This search concerns NaI (rock salt). We want its melting point to come to 1425.66 K, within 30.00 K, by choosing the pressure. Each setting is calculated with r2SCAN in VASP 6.6.1. Melting points come from a machine-learned potential, with a correction to r2SCAN. Settings in between cannot be run. The allowed settings are 0, 1, 2, 3 and 4 GPa.

We start at 2 GPa. The result is 1292.83 K. This value is too low. One run does not show which way to go. So we make a second run at 4 GPa. It gives 1521.19 K. Draw a straight line through the last two results. It meets the target near 3.2 GPa. The closest setting we can use is 3 GPa, which gives 1426.18 K. The tolerance is met. The search took three runs in total.